We have 14 crystals of three elements. We want one with a volume per atom of 31.178 Å³, give or take 0.800 Å³. Each candidate is calculated separately with PBEsol+SOC in VASP. The mean atomic mass is available for all candidates. Here are the values:

```
candidate	structure	mean atomic mass (u)
Mg5ZnTe6	P-31m	79
HgZnTe2	P-4m2	130
ZnPbTe2	P-4m2	132
SnPbTe2	R-3m	145
AlAgO2	P6_3/mmc	42
HfNbC2	P-6m2	74
TaAgO3	cubic perovskite	67
ScAuSn	half-Heusler	120
LiIn2Ru	Heusler	84
Mg4As2Te	P-6m2	54
ZrHfN2	P4/mmm	74
ScNiSb	half-Heusler	75
HfMoN2	P-3m1	76
ZnCdTe2	P-4m2	108
```

Earlier results give us a hint for crystals of three elements. Those with a higher mean atomic mass mostly have a larger volume per atom as well. We let this guide the choice.

First up is Mg5ZnTe6, which gives 25.360 Å³.

We fell short. So we pick ZnCdTe2, which has a higher mean atomic mass of 108 u. The result is 31.003 Å³.

This is close enough to 31.178 Å³. So this crystal is the one we wanted.